This example asks at which pressure the density of SrIBr (P4/nmm) equals 4.31 g/cm³, to within 0.01 g/cm³. We answer it by calculations in CP2K with PBE+D3. Calculations are available only at the following settings: 0, 0.5, 1 and 1.5 GPa.

A first run at 0 GPa yields 4.23 g/cm³. The value so far is too low. Since pressure raises the density, the next setting should lie on the side this indicates, so we try 0.5 GPa. It gives 4.31 g/cm³. With this, the target of 4.31 g/cm³ is met within the tolerance, and the search is complete.